Here the task was to find, among 15 crystals that contain selenium, a crystal with a minimum direct gap of 1.90 eV (tolerance 0.08 eV). We worked through them one by one with revPBE calculations in Quantum ESPRESSO 7.5. The structures we used had already been relaxed with PBEsol, a different method from the one used here. The mean atomic mass of every candidate was already known and was listed as follows.

```
candidate    structure  mean atomic mass (u)
Mg2Zn2SeS3        P3m1                 44.32
ZnSe          wurtzite                 72.18
Mg3TeSe2          P3m1                 59.74
ZnCd2SeS2         Imm2                 72.22
Cd5Te4Se           R3m                115.14
MgCd4Te3Se2      I-4m2                101.47
Pb2TeSe           R-3m                155.24
MgCdSeS           P3m1                 61.94
Bi2SeO2         I4/mmm                105.79
TlBiTeSe           R3m                154.98
Cd6TeSe5          P3m1                 99.74
Mg6TeSeS4           P3                 40.05
ZrSe2             Pbcn                 83.06
SnSe2            I-42d                 92.22
Tl2SnSe3           P-1                127.40
```

For crystals that contain selenium, earlier results suggested that when the mean atomic mass was higher, the minimum direct gap was mostly smaller. That steered the choice.

The first candidate was Pb2TeSe, and its minimum direct gap came out as 0.56 eV.

The value was too low. Next came SnSe2, a crystal with a lower mean atomic mass (92.22 u), and it gave 1.14 eV.

Since the result was below the target, we moved to a lower mean atomic mass and took Mg3TeSe2 (59.74 u), which gave 1.85 eV.

So this crystal was the one, and the search ended.